Finding a target minimum optical phonon frequency among crystals of four elements

This search looked among 12 crystals of four elements for one with a minimum optical phonon frequency of 82.98 cm⁻¹, within 6.00 cm⁻¹. Candidates were calculated one after another using PET-OMat-S in UPET. The table below lists the bulk modulus of the candidates, taken from earlier calculations.

| candidate | bulk modulus (GPa) |
|---|---|
| Al3In2AsP4 (Imm2) | 69.7 |
| HfTiMoN3 (P3m1) | 250.3 |
| Cd3HgTe2Se2 (P3m1) | 38.0 |
| Mn2CoAgSb2 (R3m) | 87.6 |
| VIr2RuO8 (Cmm2) | 232.5 |
| MnGaPtOs (F-43m) | 202.1 |
| K2FeAgH6 (P4/mmm) | 33.4 |
| VMoSi2C4 (P3m1) | 202.3 |
| ScGaInN3 (Imm2) | 137.1 |
| Co2PtRuSi4 (Pm) | 187.8 |
| NaLaW2Se8 (I-4) | 30.0 |
| AlBPN (P3m1) | 154.6 |

Among crystals of four elements, a higher bulk modulus mostly went with a higher minimum optical phonon frequency in earlier results, and the search made use of this.

The first calculation, for Al3In2AsP4, gave a minimum optical phonon frequency of 60.42 cm⁻¹. The value fell short of the target, so the search moved to a higher bulk modulus, taking ScGaInN3 (137.1 GPa). It gave 114.48 cm⁻¹. A linear estimate from the last two results placed the target near a bulk modulus of 97.8 GPa. The closest remaining candidate was Mn2CoAgSb2, at 87.6 GPa, which gave 70.55 cm⁻¹. No crystal was found. Over three runs, the computed values, together with the search rule, narrowed the expected bulk modulus to the range from 87.6 GPa to 137.1 GPa. No untried candidate lay in this range. The closest computed value was 70.55 cm⁻¹, for Mn2CoAgSb2.